For InS (single layer), the task is to tune the biaxial strain in its plane until the mean nearest-neighbour distance is 2.5429 Å, within 0.0010 Å. Each setting is calculated with revTPSS in VASP. The available settings are 0, +0.8, +1.6 and +2.4 %, and any answer must come from this list.

A first run at 0 % yields 2.5353 Å. Our current value was too low. Physics helps here: stretching a crystal usually moves its atoms apart. That fixes the side of the next setting, +1.6 %, and the run there gave 2.5499 Å. A straight line through the last two runs reaches the target at about +0.83 %. The nearest setting available is +0.8 %, and it gives 2.5425 Å. That result falls inside the tolerance, and the search ends after three runs.